Worked example: tuning the surface energy of ZrO2 (P2_1/c) through the thickness of a film with (010) faces

Suppose we need ZrO2 (P2_1/c) with a surface energy of 3.876 J/m², within 0.001 J/m². Which thickness of a film with (010) faces achieves this? Calculations with rigid-ion Morse in LAMMPS will tell. Calculations are available only at the following settings: 5.2, 7.9, 10.5 and 13.1 Å.

A first calculation at 13.1 Å returns 3.878 J/m². Here the first result is too high, and it came from an extreme setting. That leaves settings on one side only. Taking 7.9 Å next, we obtain 3.824 J/m². With the target between the values for 7.9 Å and 13.1 Å, we choose 10.5 Å in between and find 3.875 J/m². That value lies close enough to the target of 3.876 J/m², and the search stops after three runs.

The table below lists every run described above, in the order in which it was made.

```
thickness (Å)  surface energy (J/m²)
13.1                           3.878
7.9                            3.824
10.5                           3.875
```